This report covers a search for the biaxial strain in the (100) plane that gives ZrNiSi2 (Pmn2_1) an in-plane stress of 3.380 GPa within 0.400 GPa, based on PBEsol calculations in VASP 6.6.1. No settings other than -1.5, -0.75, +0.75 and +1.5 % can be run.

A first run at −1.5 % gives a value of −4.062 GPa. Status: the value is too low. It is known that more stretching needs more tensile stress. Setting −0.75 % lies on the side this indicates, and its result is −1.933 GPa.

Not far enough yet. At +0.75 %, further along, the value is 1.776 GPa. A straight line through the last two runs reaches the target at about +1.40 %. The nearest available setting, +1.5 %, gives 3.480 GPa. The search ends here, since the result is close enough to the target. Total: four runs.